## The pressure at which Pb3Te2Se (P-3m1) attains a chosen band gap

Here the question is at which pressure the band gap of Pb3Te2Se (P-3m1) comes to 0.59 eV (within 0.01 eV). Calculations with PBE in CP2K provide the answer. Runs are available at 0, 1, 2 and 3 GPa and at no other settings.

Beginning at 3 GPa, we find 0.43 eV. Because the first run was already at a limit of the range and came out too low, the remaining choices all fall on one side. 1 GPa was next in line and produced 0.53 eV.

The linear estimate based on the last two runs is about -0.2 GPa. Running at 0 GPa, the nearest setting on offer, gives 0.59 eV. This is within the tolerance of the target value, so the search ends here after three runs.

We list the complete sequence of runs below, from first to last.

```json
[
  {"pressure (GPa)": 3, "band gap (eV)": 0.43},
  {"pressure (GPa)": 1, "band gap (eV)": 0.53},
  {"pressure (GPa)": 0, "band gap (eV)": 0.59}
]
```